On locating a prescribed surface energy among films with (101) faces that contain oxygen

Among 8 films with (101) faces that contain oxygen, a crystal is sought whose surface energy is 1.3 J/m², to within 0.1 J/m². For this purpose the surface energy is calculated candidate by candidate with SevenNet-0 using SevenNet. Earlier calculations provide the mean nearest-neighbour distance for every candidate. These values are collected in the following table.

| candidate | crystal structure | film | mean nearest-neighbour distance (Å) |
|---|---|---|---|
| La2BiO2(101) | I4/mmm | 11.6 Å | 2.50 |
| CuO(101) | P4_2/mmc | 12.6 Å | 1.91 |
| Bi2SeO2(101) | I4/mmm | 7.5 Å | 2.36 |
| SiO2(101) | rutile | 6.8 Å | 1.65 |
| ZrGeO4(101) | I4_1/a | 8.8 Å | 1.84 |
| Ba2LuCu3O6(101) | P4/mmm | 3.6 Å | 2.01 |
| Ce2BiO2(101) | I4/mmm | 3.8 Å | 2.40 |
| LaCuSbO(101) | P4/nmm | 7.6 Å | 2.40 |

In earlier results for films with (101) faces that contain oxygen, the surface energy mostly falls as the mean nearest-neighbour distance rises, a larger mean nearest-neighbour distance going with a lower surface energy. This trend guides the selection.

1. The calculation is first performed for SiO2(101), yielding a surface energy of 1.6 J/m².
2. Since the value exceeds the target, a candidate with a larger mean nearest-neighbour distance is chosen, namely ZrGeO4(101) (1.84 Å). The calculation yields 1.3 J/m².

This crystal meets the target of 1.3 J/m² within the tolerance and is thus the one that was sought. The search required two runs.